Which of 10 crystals of two elements has a mean nearest-neighbour distance of 3.007 Å, within 0.040 Å? Candidates are calculated one at a time with SevenNet-l3i5 in SevenNet.

The mean atomic mass of each candidate is already known:

<table>
<tr><th>candidate</th><th>mean atomic mass (u)</th></tr>
<tr><td>AuPt (CsCl type)</td><td>196.0</td></tr>
<tr><td>TiO2 (P6_3/mmc)</td><td>26.6</td></tr>
<tr><td>CaF2 (rutile)</td><td>26.0</td></tr>
<tr><td>In4Au (I4/mmm)</td><td>131.2</td></tr>
<tr><td>Hf3Zn (Pmm2)</td><td>150.2</td></tr>
<tr><td>LiW (Pmma)</td><td>95.4</td></tr>
<tr><td>SiGe (R-3m)</td><td>50.4</td></tr>
<tr><td>MnO2 (Pnma)</td><td>29.0</td></tr>
<tr><td>Ge13Sn (Cm)</td><td>75.9</td></tr>
<tr><td>CaF2 (fluorite)</td><td>26.0</td></tr>
</table>

Within crystals of two elements, candidates with a higher mean atomic mass have mostly shown a larger mean nearest-neighbour distance in earlier results, which directs the selection.

CaF2 (rutile) comes first and gives 2.273 Å.

Next, with a higher mean atomic mass: Hf3Zn (150.2 u), giving 3.008 Å.

With this crystal the target 3.007 Å is met, and the search ends after two runs.